To find the biaxial strain in the (0001) plane that brings the strain normal to the plane of K2NaCl3 (P-3m1) to -1.03 %, within a tolerance of 0.20 %, a sequence of PBE calculations was run with Quantum ESPRESSO. Only the settings -2.4, -1.2, +1.2 and +2.4 % are accessible to the calculations, which restricts the comparison to these points.

Starting at -1.2 %, one obtains 1.03 %. The result so far was too high, and since a crystal that is stretched in a plane usually gets thinner across it, the next run used +2.4 %, which gave -2.16 %. The last two results, joined by a straight line, point to a setting of about +1.1 %. The nearest one, +1.2 %, gives -1.07 %. The search is complete after three runs: +1.2 % gives -1.07 %, which meets the target.